Searching among crystals that contain tellurium for a prescribed band gap

This section follows a search among 13 crystals that contain tellurium for a band gap of 1.864 eV, within 0.090 eV, in which the candidates are calculated one at a time with mBJ in VASP. It should be said that the structures were not relaxed in these calculations but had been relaxed beforehand with PBEsol.

The candidates are listed below together with their mean atomic mass, which is known already.

```
candidate	structure	mean atomic mass (u)
Mg4TeSeS2	P3m1	45.99
Pb4TeSe2S	P4mm	143.30
Zn3Te2S	C222	80.57
NaInTe2	I4/mcm	98.25
AlCuTe2	I-42d	86.43
SnPbTeS	P2_1/m	121.39
Zn4Te2SeS	P3m1	78.47
Zn3HgTe4	P-43m	113.39
Sn4TeSe2S	C2/m	99.06
Pb5Te2Se2S	Imm2	148.12
ZnCd3Te2Se2	Pm	101.97
Te5Se	P1	119.50
ZnHg4Te5	P1	150.57
```

Earlier results for crystals that contain tellurium show that those with a higher mean atomic mass mostly have a smaller band gap. This guides the choice among the candidates.

1. The first candidate is SnPbTeS, whose band gap comes out as 0.506 eV.
2. Being too low, this points towards a lower mean atomic mass. The candidate Zn4Te2SeS, with a mean atomic mass of 78.47 u, gives 1.775 eV.

With this value inside the tolerance, the crystal in question has been found.